We search for the share of Ga replaced by Al at which the electronic permittivity of GaP (zinc blende) equals 8.35 within 0.10, using PBEsol in VASP. Runs can only be done at 0, 25, 50, 75 and 100 %. Nothing in between is available.

We start at 25 % and obtain 10.02. The value is above the target. To find the direction, a second run is made at 0 %, giving 10.61.

From a linear estimate through the last two points, the target lies near 96 %. The closest available setting, 100 %, yields 8.32. The target of 8.35 is met within the tolerance, and the search finishes after three runs.